This search looks for the biaxial strain in its plane that brings the minimum optical phonon frequency of BN (single layer) to 803.54 cm⁻¹ within 0.60 cm⁻¹, using CP2K 2026.2 with PBE. The settings available for a run are -1, 0, +1 and +2 %, and nothing in between.

At +1 %, the first calculation comes out at 805.11 cm⁻¹. That is too high, and one run does not tell us which way to go, so we try +2 % next. It gives 806.45 cm⁻¹. A straight line through the last two runs reaches the target at about -0.2 %. The nearest available setting is 0 %, which gives 802.00 cm⁻¹. Between 0 % and +1 %, two adjacent settings, the result crosses 803.54 cm⁻¹, but neither lands within the tolerance. The nearest result is 802.00 cm⁻¹, from 0 %. Interpolating linearly between them gives an estimate of about +0.5 %.